Here 11 crystals of space group I-4 are searched for a minimum direct gap of 2.6 eV, within 0.1 eV, with one candidate at a time calculated by PBE in CP2K 2026.2. The crystal structures had been relaxed with r2SCAN before these calculations. The table below lists the mean atomic mass, already known, for each candidate.

```
candidate,mean atomic mass (u)
WPb2TeO8,71.15
LuHf2TaO8,70.07
ScHf2TaO8,59.24
Zn4SiSnO8,38.31
YHf2TaO8,62.90
Sr2WTeO8,51.22
Ba2WTeO8,59.51
Ca2WTeO8,43.30
HfZn4SiO8,42.58
Hf2TaAlO8,57.74
LaHf2TaO8,67.07
```

For crystals of space group I-4, earlier results indicate that the minimum direct gap is mostly larger where the mean atomic mass is higher. The search uses this as a guide.

First comes Sr2WTeO8, with a minimum direct gap of 3.3 eV. Too high a result calls for a lower mean atomic mass, and Zn4SiSnO8, with 38.31 u, gives 1.9 eV. On a straight line through the two latest results, the target lies near a mean atomic mass of 44.77 u. Among the remaining candidates, Ca2WTeO8 (43.30 u) is closest and yields 3.2 eV. A straight line through the last two results puts the target at a mean atomic mass of about 41.00 u. Of those left, HfZn4SiO8 comes nearest (42.58 u), and it gives 2.6 eV. Since this is within the tolerance of the target value, this crystal is the one that was looked for, found after four runs.